The task is to find the biaxial strain in the (001) plane at which the birefringence of TiSiO4 (F-43m) reaches 0.0242, within 0.0020. This is determined by calculations with PBE in VASP. Runs are limited to -1.5, -0.75, 0, +0.75 and +1.5 %.

A first calculation at 0 % yields 0.0000. The value lies below the target. To fix the direction, a further run at +0.75 % is made. It gives -0.0115. The linear estimate is −1.58 %. The next run is therefore at −1.5 %, and it gives 0.0229. This meets the target of 0.0242 within the tolerance, and the search stops here.